Minimum direct gap of In6Se5S (single layer) as a function of strain along a shortest lattice vector under uniaxial stress

At what strain along a shortest lattice vector under uniaxial stress does the minimum direct gap of In6Se5S (single layer) come to 1.911 eV, within 0.010 eV? Calculations with r2SCAN in VASP 6.6.1 answer this. Values exist only at -2, -1, 0, +1 and +2 %, with no intermediate settings.

Run one, at 0 %, gives 2.043 eV. This is too high, and the direction is not yet known, so a second run is made at −1 %, giving 2.110 eV.

A linear estimate places the target at about +2.0 %. The run at the nearest setting, +2 %, yields 1.905 eV. The target of 1.911 eV is thus met within the tolerance.